Goal: a band gap of 1.69 eV, within 0.09 eV, among 9 films with (110) faces that contain oxygen. Method PBE, program VASP, one crystal per run. Mean nearest-neighbour distance for each candidate, from earlier calculations:

| candidate | crystal structure | film | mean nearest-neighbour distance (Å) |
|---|---|---|---|
| NbCrO4(110) | I4_1md | 9.4 Å | 1.9001 |
| GdO(110) | zinc blende | 5.7 Å | 2.2074 |
| MoSO(110) | half-Heusler | 9.8 Å | 2.1582 |
| Zn3SO2(110) | Cmc2_1 | 15.5 Å | 2.0428 |
| TiSnO4(110) | I4_1md | 9.5 Å | 1.9184 |
| NbNO(110) | I4_1md | 5.6 Å | 1.8864 |
| ZnHgO2(110) | Cmmm | 6.1 Å | 2.0041 |
| TiO2(110) | I4_1/amd | 6.7 Å | 1.8575 |
| Mg7Zn2O9(110) | – | 14 Å, Zn at the surface | 2.0895 |

The choice of candidates relies on earlier results for films with (110) faces that contain oxygen, in which a larger mean nearest-neighbour distance has mostly come with a smaller band gap.

1. Run 1, GdO(110): band gap 0.00 eV.
2. Below target, so smaller mean nearest-neighbour distance next: TiSnO4(110), mean nearest-neighbour distance 1.9184 Å, gives 2.28 eV.
3. Linear estimate: mean nearest-neighbour distance about 1.9932 Å. Closest remaining candidate ZnHgO2(110) (2.0041 Å): 0.18 eV.

After three runs, the search ends here. Judging by the results to date and the rule used to choose candidates, the mean nearest-neighbour distance of the wanted crystal should lie between 1.9184 Å and 2.0041 Å, but no remaining candidate has a mean nearest-neighbour distance in that interval. The nearest was TiSnO4(110), with 2.28 eV.